The aim of this part was to find the thickness of a film with (001) faces at which the band gap of RbBr (rock salt) reached 4.256 eV, within 0.005 eV. To answer this, calculations were run with PBEsol in GPAW. We were able to run the calculations at 6.8, 10.2, 13.6 and 17 Å and at no other settings.

I started at 6.8 Å, which gave 4.335 eV.

With the first result too high at the outermost setting, only one direction was left to search. I then ran 10.2 Å, and it gave 4.278 eV.

Moving in the same direction, the next run was made at 17 Å, further on than before. It gave 4.241 eV.

The target lay between the results at 10.2 Å and 17 Å, so the next run was at 13.6 Å, between the two. It gave 4.258 eV.

The run at 13.6 Å gave 4.258 eV, which met the target of 4.256 eV. In total, four runs were needed.